Question: which of 9 crystals that contain silver reaches a mean nearest-neighbour distance of 2.587 Å, within 0.040 Å? I compute candidates one by one using r2SCAN in the unnamed code. Each candidate's mean atomic mass is known in advance. The table gives it.

| candidate | mean atomic mass (u) |
|---|---|
| CrAg2O4 (Cmcm) | 47 |
| CuAg2SeC3S2N3 (Cm) | 42 |
| VAg3 (P4/mmm) | 94 |
| CdAg2GeSe2S2 (Fmm2) | 78 |
| Y6ZnAg (P-6m2) | 88 |
| Ag2SiTe3 (Cmc2_1) | 104 |
| In3Ag5O4 (C2/m) | 79 |
| LuAgO2 (I4_1/amd) | 79 |
| Zn2Ag (I4/mcm) | 80 |

Earlier results for crystals that contain silver show that those with a higher mean atomic mass mostly have a larger mean nearest-neighbour distance. I use this to guide the choice.

First, In3Ag5O4: 2.297 Å. The result is below the target. Next is Y6ZnAg, whose mean atomic mass is higher at 88 u. It gives 3.260 Å. Drawing a straight line through the last two points, I expect the target at a mean atomic mass of roughly 82 u. I pick Zn2Ag (80 u) and get 2.600 Å. It matches the target of 2.587 Å, and I stop after three runs.